A survey of crystals of space group C2 for a chosen Debye temperature

The question here is which of 9 crystals of space group C2 has a Debye temperature of 227 K, within 20 K, with the Debye temperature calculated for one candidate at a time at the SevenNet-l3i5 level in SevenNet. The volume per atom of each candidate is known from earlier calculations and is listed in the following table.

| candidate | volume per atom (Å³) |
|---|---|
| ScGaSi2O7 | 11.2 |
| Ga2NiSe2S2 | 22.3 |
| Si2GeSnO8 | 16.3 |
| ScInSi2O7 | 12.1 |
| ScAlSi2O7 | 10.7 |
| Si3Ge3N8 | 10.6 |
| AlGa3Ag4Se8 | 25.7 |
| HfSn3Se2S6 | 25.1 |
| Li4ZrTiO6 | 9.7 |

Since earlier results for crystals of space group C2 show that those with a larger volume per atom mostly have a lower Debye temperature, the volume per atom of each candidate offered a guide to where its Debye temperature would lie.

1. Beginning with AlGa3Ag4Se8, one obtains a Debye temperature of 195 K.
2. Since the target is undershot, the next candidate is Ga2NiSe2S2, whose volume per atom is smaller at 22.3 Å³, and it returns 233 K.

The crystal thus satisfies the requirement, and the search concluded after two runs.